# Adjusting shear strain between [001] and [110] to reach a target mean nearest-neighbour distance in SrTiO3 (cubic perovskite)

At which shear strain between [001] and [110] does SrTiO3 (cubic perovskite) have a mean nearest-neighbour distance of 2.105 Å, to within 0.001 Å? Calculations with HSE06 in VASP are used to answer this. At present, the calculations can be carried out at 0, +1.5, +3 and +4.5 % only.

The search begins at 0 %, which gives 2.110 Å. Starting from an end setting gave a result that is too high. The search therefore proceeds in the one direction left open, to +1.5 %, where the result is 2.108 Å. Not far enough yet. Continuing in the same direction to +4.5 % gives 2.102 Å. The linear estimate through the last two points is about +3.0 %. At +3 %, the nearest setting available, the result is 2.105 Å. Being within the tolerance, this result concludes the search.